Among 13 crystals that contain nickel, the target is a transverse speed of sound of 2.8 km/s to within 0.1 km/s. Calculations use EAM in LAMMPS and treat one candidate at a time. For each candidate, the mean nearest-neighbour distance is known from earlier calculations:

```
candidate            mean nearest-neighbour distance (Å)
Co9Ni2Pt (P4/mmm)                                 2.5010
FeNi2 (P2/m)                                      2.4357
Co3Ni2Ag (P-3m1)                                  2.5124
Fe2Ni4CuPt (P2/m)                                 2.5107
Fe2Co5Ni3 (P3m1)                                  2.5026
Co2Ni3Cu (Cm)                                     2.4903
NiPd3 (Cu3Au type)                                2.7055
FeNi2Pt (Pmmm)                                    2.4726
Fe4Ni2PdPt (P4/mmm)                               2.5628
CoNiPd2Pt2 (P2_1/m)                               2.6027
Fe3CoNi4Pd4 (Pmm2)                                2.5828
Ni2Cu3Au3 (P2/m)                                  2.6125
CoNi6Pt (Fm-3m)                                   2.5061
```

For crystals that contain nickel, earlier results indicate that the transverse speed of sound is mostly lower where the mean nearest-neighbour distance is larger. The choice of candidates follows this trend.

For Fe3CoNi4Pd4, the first candidate, the transverse speed of sound comes out at 2.3 km/s. Too low. Next is Co3Ni2Ag, whose mean nearest-neighbour distance is smaller at 2.5124 Å. Result: 2.3 km/s. The result falls short of the target. Moving to a smaller mean nearest-neighbour distance, we take FeNi2 (2.4357 Å), which gives 3.9 km/s. Linear estimate from the last two results: a mean nearest-neighbour distance of about 2.4884 Å. Nearest remaining candidate: Co2Ni3Cu (2.4903 Å). Result: 2.8 km/s. This is the crystal the search was looking for.